# Finding a crystal with a set mean nearest-neighbour distance among crystals of three elements

This section searches 12 crystals of three elements for a mean nearest-neighbour distance of 1.8805 Å, within 0.0400 Å. Each candidate is calculated in turn with PET-MAD-S 1.6 in UPET 0.3.1.

For every candidate, the mean atomic mass is already known. It is given in the table below.

```
candidate,structure,mean atomic mass (u)
Ca2Si3C,R32,29
CaAuBi,half-Heusler,149
GeSn3C2,Cmc2_1,75
GeSn2N4,I-42d,52
LaIr3Pb2,P6/mmm,188
VSiC2,P6_3mc,26
Rb2CdI4,I4/mmm,113
MgSiAs2,I-42d,51
SiGeO4,P222_1,27
MgZn3O4,Amm2,36
Ti3MoSi4,Pmmm,44
MgSnSe2,P-6m2,75
```

For crystals of three elements, earlier results link mean atomic mass and mean nearest-neighbour distance. A higher value of one mostly comes with a higher value of the other. The choice of candidates follows this. The first candidate is GeSn3C2. Its mean nearest-neighbour distance comes out as 2.2707 Å. The result is too high. So the search turns to a lower mean atomic mass. The choice is MgZn3O4, at 36 u. Its result is 1.9397 Å. A straight line through the last two results puts the target at a mean atomic mass of about 29 u. Among the remaining candidates, Ca2Si3C comes nearest, at 29 u. It gives 2.2827 Å. For Ca2Si3C, the value went the wrong way. The mean atomic mass alone does not decide the outcome. The search continues. Since the result is too high, the next candidate should have a lower mean atomic mass. We choose VSiC2, with 26 u, and obtain 1.9069 Å. The result matches the target of 1.8805 Å within the tolerance. The search ends with this crystal.